The aim of this experiment is to find the share of Pd replaced by Ru at which Pd (fcc) has a Young's modulus of 486.85 GPa, with a tolerance of 20.00 GPa. The runs use PBEsol in Quantum ESPRESSO. Calculations are available only at the following settings: 0, 25, 50, 75 and 100 %.

Run 1 is made at 75 %. It gives 451.86 GPa. The value is too low so far. To learn how it responds, the next run is at 100 %, giving 498.71 GPa. The result lies close enough to the target of 486.85 GPa, and the search stops after two runs.